## Which pressure gives AlAs (zinc blende) the right minimum direct gap

Here we're looking for the pressure that gives AlAs (zinc blende) a minimum direct gap of 2.273 eV, within 0.020 eV. The calculations are done with PBEsol+D3 in PySCF. The structures themselves were relaxed beforehand with PBEsol. We can only run it at 0, 1, 2 and 3 GPa, so those are the settings to pick from.

We start at 0 GPa and get 1.959 eV.

Here the first run already used the outermost setting and landed too low. With only one side left to try, we take 2 GPa, and the result is 2.168 eV.

If you draw a straight line through the last two points, it reaches the target near 3.0 GPa. So we go to 3 GPa, the closest available, and get 2.265 eV.

So we're within the tolerance, and that ends the search.